Which of 9 crystals that contain niobium has a density of states near the Fermi level of 0.482 states/eV per atom, within 0.020 states/eV per atom? The density of states near the Fermi level is calculated for one candidate at a time, with rVV10 in VASP 6.6.1.

The mean nearest-neighbour distance of each candidate is known from earlier calculations. The table below lists them.

\begin{tabular}{lrr}
\hline
candidate & structure & mean nearest-neighbour distance (Å) \\
\hline
NbS2 & CdI2 type & 2.50 \\
NbRu3 & Cu3Au type & 2.78 \\
ZrNbTe2S2 & P-6m2 & 2.74 \\
NbMoSe3S & P3m1 & 2.56 \\
ZrTaNb2N4 & P3m1 & 2.24 \\
NbVS4 & P-6m2 & 2.45 \\
NbWTeSe3 & P3m1 & 2.64 \\
ZrNbPb2O6 & P4mm & 2.15 \\
TaNbTeSe3 & P3m1 & 2.67 \\
\hline
\end{tabular}

The search relies on earlier results for crystals that contain niobium. In these, the density of states near the Fermi level is mostly higher where the mean nearest-neighbour distance is larger.

NbWTeSe3 is calculated first. It gives 0.616 states/eV per atom. Too high. So the next pick has a smaller mean nearest-neighbour distance. NbMoSe3S, with 2.56 Å, gives 0.483 states/eV per atom. This is the crystal that was looked for. The search ends here.